Which of 13 crystals that contain potassium has a volume per atom of 14.97 Å³, within 1.00 Å³? We calculate the volume per atom for one candidate at a time, using r2SCAN in GPAW 26.7.0.

Below is the known mean atomic mass for each candidate.

| candidate | structure | mean atomic mass (u) |
|---|---|---|
| KBaF3 | cubic perovskite | 47 |
| KRu2BiO6 | Imm2 | 55 |
| KW | CsCl type | 111 |
| KSnP | P6_3/mmc | 63 |
| Cs3KNa4Se4 | P-43m | 70 |
| KBrF4 | I4/mcm | 32 |
| K2CuSbI6 | Fm-3m | 102 |
| K2PdBr4 | P4/mmm | 72 |
| KPH2SeO3 | Cm | 25 |
| K3Sb | P6_3/mmc | 60 |
| KTiO3 | P4mm | 27 |
| KZn2 | cubic Laves | 57 |
| K3InCl6 | Fm-3m | 44 |

Earlier results for crystals that contain potassium show a trend. Those with a higher mean atomic mass mostly have a larger volume per atom. I used this to choose the next candidate. The search begins with KSnP. Its volume per atom is 31.49 Å³. The result is above the target. The next candidate should have a lower mean atomic mass. We choose KPH2SeO3, at 25 u. It gives 14.97 Å³. This is within the tolerance. So this crystal is the one, found after two runs.